## Finding the strain along [010] under uniaxial stress at which W2MoO9 (Cmmm) reaches a set volume per atom

Goal: a volume per atom of 14.81 Å³ for W2MoO9 (Cmmm), within 0.03 Å³, by adjusting the strain along [010] under uniaxial stress. All runs use PBEsol in VASP. Only the following settings can be used for a run: -2.4, -1.2, 0, +1.2 and +2.4 %.

My first run is at 0 % and gives 15.02 Å³. So far the result has been too high. Stretching a crystal usually gives it more volume, which is why I chose −1.2 % for the next run. The result was 14.89 Å³. The straight line through the last two results crosses the target at about −1.9 %. At the nearest setting, −2.4 %, I get 14.76 Å³. The search ends without a match. The target of 14.81 Å³ lies between the results for −2.4 % and −1.2 %, two neighbouring settings, but neither result is within the tolerance. The closest is −2.4 %, with 14.76 Å³. A straight line between the two results reaches the target at about −1.9 %.